# Crystals of space group I-4m2 with a chosen maximum zone-centre phonon frequency without LO shift

We search 12 crystals of space group I-4m2 for a maximum zone-centre phonon frequency without LO shift of 164.74 cm⁻¹, within 20.00 cm⁻¹. The calculations use PET-OMat-S in UPET. One candidate is done at a time.

We start from known values. Earlier calculations give the following volume per atom for the candidates:

| candidate | volume per atom (Å³) |
|---|---|
| GaIn5Pt3 | 21.91 |
| SnBi2Se4 | 29.98 |
| MnCoB2 | 8.03 |
| Cd5Te2S3 | 29.91 |
| AlGa2In2As5 | 25.97 |
| Al3Sb2As | 27.88 |
| Y2GeTe4 | 32.80 |
| SrLiGaP2 | 20.05 |
| AlIn2SbAs2 | 29.50 |
| Li2CoCuO4 | 8.64 |
| ScGaGeSe4 | 23.27 |
| Be4CdTe5 | 25.12 |

In crystals of space group I-4m2, the maximum zone-centre phonon frequency without LO shift is mostly lower where the volume per atom is larger. Earlier results show this, and we use it to choose.

1. The search begins with Cd5Te2S3, whose maximum zone-centre phonon frequency without LO shift is 251.53 cm⁻¹.
2. The result is above the target. So the next pick is Y2GeTe4, with a larger volume per atom of 32.80 Å³. It gives 164.43 cm⁻¹.

That is close enough to 164.74 cm⁻¹. This crystal is the answer.